The search described below seeks the biaxial strain in the (001) plane at which AlSb (zinc blende) has a density of 4.143 g/cm³, within 0.007 g/cm³, with every run done with TPSS in VASP. Runs are available at -0.8, 0, +0.8 and +1.6 % and at no other settings, which means the setting in question can only be one of these.

Starting at 0 %, the calculation gives 4.130 g/cm³.

It is known that stretching a crystal usually lowers its density. With the current value too low, this pointed the search toward -0.8 %, and the run there gave 4.165 g/cm³. No available setting met the tolerance. The target 4.143 g/cm³ lies between the results for -0.8 % and 0 %, which are neighbours among the settings, but neither came close enough. The nearer of the two is 0 %, at 4.130 g/cm³, and a straight line between the two results reaches the target at about -0.30 %.